This section looks for the strain along [001] under uniaxial stress at which the volume per atom of Ag (bcc) is 17.362 Å³, within 0.002 Å³. All runs use r2SCAN in VASP. The accessible settings are limited to 0, +1.2, +2.4 and +3.6 %, and no intermediate values can be run.

Starting at 0 %, the result is 17.444 Å³. With the first run at the end of the available range and its result too high, all remaining candidates lie on one side. +2.4 % is tried next and gives 17.361 Å³. The search is complete, since this value is within the tolerance.